Finding a crystal with a chosen formation energy among crystals of space group F-43m

We want to find, among 16 crystals of space group F-43m, a crystal with a formation energy of -1.65 eV/atom, allowing 0.10 eV/atom either way. The formation energy is calculated one candidate after another with WC in SIESTA.

The mean nearest-neighbour distance of every candidate is already known from earlier calculations, and the values are collected in the following table.

```json
[
  {"candidate": "Ni2AuSn", "mean nearest-neighbour distance (Å)": 2.67},
  {"candidate": "Ni2CuSn", "mean nearest-neighbour distance (Å)": 2.56},
  {"candidate": "HgSO4", "mean nearest-neighbour distance (Å)": 1.61},
  {"candidate": "InCu4Bi", "mean nearest-neighbour distance (Å)": 2.69},
  {"candidate": "CuAgPtSn", "mean nearest-neighbour distance (Å)": 2.76},
  {"candidate": "BaSrTiSnO6", "mean nearest-neighbour distance (Å)": 2.15},
  {"candidate": "SrZrHfPbO6", "mean nearest-neighbour distance (Å)": 2.23},
  {"candidate": "AlCuAgPd", "mean nearest-neighbour distance (Å)": 2.64},
  {"candidate": "AlCu2Mo", "mean nearest-neighbour distance (Å)": 2.58},
  {"candidate": "Hf5GeN8", "mean nearest-neighbour distance (Å)": 2.05},
  {"candidate": "CuSO4", "mean nearest-neighbour distance (Å)": 1.56},
  {"candidate": "NbMnAlCo", "mean nearest-neighbour distance (Å)": 2.56},
  {"candidate": "InNi4Bi", "mean nearest-neighbour distance (Å)": 2.61},
  {"candidate": "NiCuAgSn", "mean nearest-neighbour distance (Å)": 2.69},
  {"candidate": "TaGePbBiO6", "mean nearest-neighbour distance (Å)": 2.20},
  {"candidate": "CuAgPdBi", "mean nearest-neighbour distance (Å)": 2.85}
]
```

For crystals of space group F-43m, earlier results indicate that mean nearest-neighbour distance and formation energy mostly rise together: those with a larger mean nearest-neighbour distance tend to have a higher formation energy. We let this steer the search.

For AlCu2Mo, our first candidate, the result is 0.17 eV/atom. The value lies above the target, so the next candidate should have a smaller mean nearest-neighbour distance. We take Hf5GeN8, with 2.05 Å, and obtain -1.68 eV/atom. This is the crystal we were looking for, and it took two runs to find it.